### Matching a required formation energy among crystals of three elements

Goal: a formation energy of -1.20 eV/atom, within 0.09 eV/atom, among 13 crystals of three elements. Candidates are run singly with SevenNet-l3i5 in SevenNet.

Each candidate's mean atomic mass is known in advance:

```
candidate         structure  mean atomic mass (u)
Mg2Cd3O5               C2/m                 46.58
Mg3Al2S6                 R3                 29.02
YTiO3                  R-3c                 36.95
AlGa7N8               F-43m                 39.19
Mg2GeO4               I-42d                 26.46
HfNb2C3                C2/m                 66.72
TlAgTe2               I-4m2                141.86
CsHgF3     cubic perovskite                 78.10
Fe5Co4Pt             P4/mmm                 71.00
TiNiSi2              P4/mmm                 40.68
Zr3Cu4Si2             P-62m                 64.89
Ni5GeAs              P4/mmm                 63.00
EuCd2As2              P-3m1                105.32
```

Earlier results for crystals of three elements show that those with a higher mean atomic mass mostly have a higher formation energy. This guides the choice of the next candidate.

First run: Ni5GeAs, giving -0.27 eV/atom.

The value is too high. Mg3Al2S6, whose mean atomic mass is lower at 29.02 u, gives -1.25 eV/atom.

This is close enough to -1.20 eV/atom. The crystal sought has been found after two runs.